# Finding the strain along [001] under uniaxial stress that gives ScPt3 (Cu3Au type) a target minimum optical phonon frequency

At which strain along [001] under uniaxial stress does the minimum optical phonon frequency of ScPt3 (Cu3Au type) reach 110.0 cm⁻¹, within 0.6 cm⁻¹? We answer this with PET-MAD-S 1.6 calculations in UPET 0.3.1. Keep in mind that runs are possible only at 0, +1.5, +3 and +4.5 %.

The first run, at +4.5 %, gives 104.0 cm⁻¹. The first run used a setting at one end of the range, and its value came out too low. That leaves only settings on one side, so the next run uses +1.5 %, which gives 112.3 cm⁻¹. A straight line through the last two runs reaches the target at about +2.3 %. The nearest setting available is +3 %, and it gives 109.8 cm⁻¹. With this, we are within the tolerance of the target, and no further runs are needed.